For CdS (wurtzite), the aim is to find the share of Cd replaced by Hg at which the mean nearest-neighbour distance comes to 2.5699 Å, within 0.0010 Å, using PBE calculations in the unnamed plane-wave code. Within this work, runs are possible at 0, 33.3, 66.7, 83.3 and 100 % and at no other settings.

Starting at 83.3 %, the calculation gives 2.5827 Å. Since the value is too high and one run alone cannot show the direction, a second run follows at 66.7 %, giving 2.5746 Å.

Although the last step moved toward the target, it fell short, and 0 % is tried next, giving 2.5652 Å. Drawing a straight line through the last two results puts the target at about 33 %, so the next run is at 33.3 %, the nearest setting available. It gives 2.5694 Å. This is within the tolerance, so the search ends here.